Finding the pressure that gives AlIn2Cu3O6 (C2/m) the density I want

The question is at which pressure the density of AlIn2Cu3O6 (C2/m) reaches 5.97 g/cm³, within 0.02 g/cm³, and AM05 calculations in SIESTA 5.4.2 are used to find it. The choice is restricted to 0, 3, 6 and 12 GPa, since those are the only settings at which runs can be made.

The first run, at 12 GPa, gives 6.46 g/cm³. At this point the result is too high. We know that pressure raises the density, so the search moves to 3 GPa, and that run gives 6.10 g/cm³. A linear estimate from the last two results points to roughly -0.2 GPa. Running at 0 GPa, the nearest setting to that, gives 5.97 g/cm³. The result is within the tolerance, which ends the search after three runs.